Search for a given minimum direct gap among crystals of three elements

Which of 16 crystals of three elements has a minimum direct gap of 6.542 eV, within 0.300 eV? Candidates are calculated one after another with G0W0@PBEsol in VASP. The geometries used here come from an earlier relaxation with r2SCAN.

For every candidate the mean atomic mass is already available:

```
candidate        mean atomic mass (u)
AlIn3N4 (Pm)                       53
MgPbS2 (P3m1)                      74
GeSnO4 (Pnc2)                      43
InTlS2 (I4/mcm)                    96
Na3YF6 (Fm-3m)                     27
Mg3CdO4 (P-4m2)                    31
ScAlO3 (C2/c)                      24
TiWO5 (I4mm)                       45
Ta3NbO10 (Cm)                      57
MgSiO3 (R-3)                       20
MgCN2 (R-3m)                       16
Na3TlF6 (Fm-3m)                    39
NaBiO3 (R-3c)                      56
ScNbO4 (P-4m2)                     34
AlInAs2 (P3m1)                     73
VGaO4 (Cmmm)                       31
```

In earlier results for crystals of three elements, crystals whose mean atomic mass is higher mostly had a smaller minimum direct gap. The search follows this rule within the family.

Starting with AlInAs2 gives 1.194 eV.

Since the result falls short of the target, Mg3CdO4 follows, its mean atomic mass being lower at 31 u. The result is 3.225 eV.

With the result too low, MgCN2 is chosen for its lower mean atomic mass of 16 u. It returns 6.594 eV.

Here the crystal that was looked for is found, and no further candidates are needed.